Searching crystals that contain phosphorus for a target basal-plane Drude plasma energy

Search among 11 crystals that contain phosphorus for a basal-plane Drude plasma energy of 6.71 eV within 0.20 eV, calculating one candidate at a time with PBE in VASP.

Each candidate already has a calculated Fermi velocity, listed below.

| candidate | structure | mean Fermi velocity (×10⁵ m/s) |
|---|---|---|
| AlP2 | P6/mmm | 11.299 |
| SnP | I4mm | 12.999 |
| Al2AsP | R-3m | 7.107 |
| MoP | WC type | 6.012 |
| TiAlP2 | P-4m2 | 2.201 |
| Al2SbP | R-3m | 8.598 |
| TaNbP2 | R-3m | 6.147 |
| Al2PN | R-3m | 8.161 |
| Nb2PC | P3m1 | 3.681 |
| VP | NiAs type | 2.298 |
| VWPC | R3m | 3.419 |

In earlier results for crystals that contain phosphorus, the basal-plane Drude plasma energy is mostly higher when the Fermi velocity is higher. This is used to pick candidates.

1. AlP2 first: 11.60 eV.
2. This is too high, so a crystal with a lower Fermi velocity is taken next: MoP, whose Fermi velocity is 6.012 ×10⁵ m/s. It gives 5.09 eV.
3. By a straight line through the last two points, the target lies near 7.328 ×10⁵ m/s in Fermi velocity. Al2AsP (7.107 ×10⁵ m/s) is nearest and gives 5.56 eV.
4. Linear estimate from the last two results: Fermi velocity about 9.786 ×10⁵ m/s. Closest remaining is Al2SbP, at 8.598 ×10⁵ m/s, giving 6.83 eV.

This crystal lies within tolerance of the target, and the search is complete.